Finding the biaxial strain in the (0001) plane that gives KNbSe2 (P6_3/mmc) the required minimum direct gap

Target: a minimum direct gap of 1.19 eV for KNbSe2 (P6_3/mmc), within 0.01 eV. Setting varied: biaxial strain in the (0001) plane. Method: PW91 in FLEUR. Keep in mind that the geometries come from an earlier relaxation with PBE. For this question, the choice is limited to -3, -2, -1 and 0 %, since those are the only settings at which runs are possible.

We start at -2 %. This gives 1.27 eV. The value is above the target. With only one point we cannot tell the direction, so we try -1 %, which gives 1.19 eV. That meets the target within the tolerance, which ends the search after two runs.